## Tuning the lattice parameter c of Si3Ge (P-4m2) by pressure

The aim here is to find the pressure at which the lattice parameter c of Si3Ge (P-4m2) reaches 5.4290 Å, within 0.0050 Å. The calculations use revTPSS in VASP. Only the settings 0, 1.5, 3 and 6 GPa were available for the calculations.

The search begins at 0 GPa, with a result of 5.4565 Å. The value so far is too high. Since pressure usually shortens the lattice parameters, the next setting should lie on the side that corrects this, so we try 1.5 GPa, which gives 5.4275 Å. With this result inside the tolerance, we can stop the search. To hit 5.4290 Å exactly, interpolation between the runs suggests about 1.42 GPa.